The biaxial strain in the (100) plane required for a chosen in-plane stress in NbWS4 (Cm)

The task is to find the biaxial strain in the (100) plane that puts the in-plane stress of NbWS4 (Cm) at 3.48 GPa, with a tolerance of 0.60 GPa. We calculate with PBE+D3(BJ), using VASP. The available settings are -2.4, -1.2, +1.2 and +2.4 %. There are no runs at any other setting.

The first run is at -2.4 % and gives -6.97 GPa.

We know that more stretching needs more tensile stress. With the current value too low, that points to -1.2 %, and the run there gives -3.33 GPa.

Draw a straight line through the last two points: it hits the target near +1.0 %. We take +1.2 %, the closest setting, and get 3.10 GPa.

That is close enough to 3.48 GPa, within the tolerance, so the search ends after three runs.